The question was at which share of Se replaced by S the band gap of SnSe2 (single layer) would reach 0.83 eV, within 0.04 eV, and we answered it with PBEsol calculations in GPAW. Only the settings 0, 16.7, 50, 83.3 and 100 % are admissible for the calculations.

The first run, at 0 %, gave 0.75 eV.

That first run, at the outermost setting, gave a value that was too low. Nothing lay past it, so we went the other way to 50 %, and the result was 1.09 eV.

We drew a straight line through the last two points, which hit the target near 12 %. We ran at 16.7 %, the closest setting we had, and got 0.84 eV.

That fell inside the tolerance, and we were done after three runs.